Target: a volume per atom of 19.6 Å³ within 0.6 Å³, among 10 crystals of two elements. Each candidate is calculated in turn with PW91 in ABINIT. Each candidate's mean atomic mass is known beforehand and listed below.

| candidate | structure | mean atomic mass (u) |
|---|---|---|
| WSi2 | I4/mmm | 80 |
| GaAs | Pmm2 | 72 |
| InTe | CsCl type | 121 |
| CaSi2 | R-3m | 32 |
| SiC | wurtzite | 20 |
| TiAl3 | I4/mmm | 32 |
| YSi | Cmcm | 58 |
| TiTe2 | CdI2 type | 101 |
| TiP | zinc blende | 39 |
| Li2S | antifluorite | 15 |

Among crystals of two elements, those with a higher mean atomic mass have mostly had a larger volume per atom in earlier results, and the choice of candidates follows this.

First candidate: SiC, giving 10.5 Å³.

To bring the value up, GaAs with a higher mean atomic mass (72 u) is calculated next: 19.9 Å³.

With the result inside the tolerance of the target, this crystal is the one sought. The search took two runs.